The search asks which of 12 crystals of the CsCl type has a volume per atom of 25.3 Å³, within 0.3 Å³. The volume per atom is calculated with SevenNet-l3i5 in SevenNet, one candidate at a time. For every candidate, the mean atomic mass is known in advance and is listed in the following table.

| candidate | mean atomic mass (u) |
|---|---|
| ScRu | 73.0 |
| TmCd | 140.7 |
| AlRh | 64.9 |
| LiCl | 21.2 |
| LiNi | 32.8 |
| AlIr | 109.6 |
| MgAu | 110.6 |
| AlPt | 111.0 |
| GaRu | 85.4 |
| YRh | 95.9 |
| FeRh | 79.4 |
| MnZn | 60.2 |

Among crystals of the CsCl type, earlier results indicate that a higher mean atomic mass mostly goes with a larger volume per atom, so the search was steered by the mean atomic mass of each candidate.

The search begins with AlRh, and the calculation gives 13.6 Å³. The value falls short, so TmCd is calculated next, as its mean atomic mass of 140.7 u is higher. This gives 25.4 Å³. This crystal is therefore the one the search was looking for, found after two runs.